The question here is at which biaxial strain in the (0001) plane the volume per atom of MgI2 (R-3m) reaches 33.388 Å³, within 0.060 Å³. Calculations with PBE+D4 in VASP 6.6.1 are used to answer it. Calculations are available only at the following settings: -2.4, -1.6, -0.8 and 0 %.

At 0 %, the first run gives 33.771 Å³. The value so far is too high. Since stretching a crystal usually gives it more volume, the next setting to try is -0.8 %, which gives 33.375 Å³.

That is close enough to the target of 33.388 Å³, and the search stops. An interpolation between the runs places the exact value of 33.388 Å³ at roughly -0.774 %.